Which of these 9 crystals of space group Pmn2_1 that contain sulfur has a band gap of 4.124 eV, give or take 0.070 eV? One candidate at a time, GLLB-SC calculations in GPAW 26.7.0 answer that. The crystal structures had been relaxed with r2SCAN before these calculations.

The mean atomic mass is already known for every candidate, as listed below.

```
candidate  mean atomic mass (u)
Cd2TeS                    96.12
CdAg2GeS4                 66.13
CdCu2GeS4                 55.05
Li2CdGeS4                 40.90
GaInSeS                   73.89
Pb2SeS                   131.36
Cd2SeS                    83.96
Zn2SeS                    60.45
CdHgS2                    94.28
```

To pick the next candidate, it helps that earlier results for crystals of space group Pmn2_1 that contain sulfur show the band gap mostly falling as the mean atomic mass rises: a higher mean atomic mass tends to mean a smaller band gap.

The first candidate is CdHgS2, and its band gap comes out as 1.065 eV.

The value falls short, so the choice falls on Li2CdGeS4, which has a lower mean atomic mass of 40.90 u. It gives 4.098 eV.

Close enough: this is the crystal that was wanted.